Tuning the density of Sc5InN6 (P4/mmm) through the biaxial strain in the (001) plane

This section searches for the biaxial strain in the (001) plane at which Sc5InN6 (P4/mmm) has a density of 5.18 g/cm³, within 0.02 g/cm³. The runs use r2SCAN in VASP 6.6.1. The data set covers -3, -2, -1 and 0 % and no intermediate settings.

The first run, at 0 %, gives 5.02 g/cm³. So far the result is too low, and stretching a crystal usually lowers its density. This points to -2 % as the next setting. It gives 5.15 g/cm³. The change went the right way and fell short, so the search continues to -3 %, where the result is 5.23 g/cm³. Between -3 % and -2 %, two neighbouring settings, the results bracket 5.18 g/cm³, but neither is within the tolerance. -2 % is the nearer of the pair and gives 5.15 g/cm³. Drawing a straight line between the two results suggests that the target would be reached at about -2.4 %.